The aim is to find the shear strain between [1-100] and [0001] at which the mean nearest-neighbour distance of PdTe2 (CdI2 type) reaches 2.7061 Å, within 0.0008 Å. Calculations with PET-OMAD-S in UPET are used. The available settings are limited to 0, +1.12, +2.25 and +3.38 %.

The first run, at +2.25 %, gives 2.7047 Å. This lies below the target. To find the direction, a second run is made at 0 %, which gives 2.7119 Å. The results at 0 % and +2.25 % bracket the target. A run at +1.12 %, between them, gives 2.7085 Å. With the target of 2.7061 Å falling between the results for the neighbouring settings +1.12 % and +2.25 %, and neither within tolerance, the search ends without a match. The best available setting is +2.25 %, giving 2.7047 Å. The target would be reached at about +1.8 % on a straight line between the two.